Using PBE in PySCF, the thickness of a film with (0001) faces was adjusted from run to run to bring the work function of Te (P3_221) to 3.776 eV, within 0.030 eV. The available settings are limited to 4, 9.9, 15.9 and 21.9 Å.

At 15.9 Å, the starting point, the result is 3.669 eV.

As the result falls short of the target and one run cannot indicate the way to go, a further calculation is done at 4 Å, with a result of 3.163 eV.

The result moved further from the target. A run on the opposite side, at 21.9 Å, gives 3.758 eV.

That lies close enough to 3.776 eV, and the search stops after three runs.